# Matching the volume per atom of TaNbCN (P4/mmm) to a goal through the strain along [001] under uniaxial stress

Using PET-OMAD-S in UPET, we look for the strain along [001] under uniaxial stress that brings the volume per atom of TaNbCN (P4/mmm) to 10.942 Å³, with a tolerance of 0.020 Å³. The available settings are limited to 0, +1.5, +3 and +4.5 %.

At 0 %, the first calculation yields 10.715 Å³. Our current value is too low, and stretching a crystal usually gives it more volume. The search therefore moves to +1.5 %, which gives 10.824 Å³.

From a straight line through the previous two runs, the estimate is about +3.1 %. The next run is at +3 %, as near to it as we can get, giving 10.939 Å³. The result falls within the tolerance, so the search is finished after three runs.

The table below lists all the runs described above, in the order in which they were made.

| strain (%) | volume per atom (Å³) |
|---|---|
| 0 | 10.715 |
| 1.5 | 10.824 |
| 3 | 10.939 |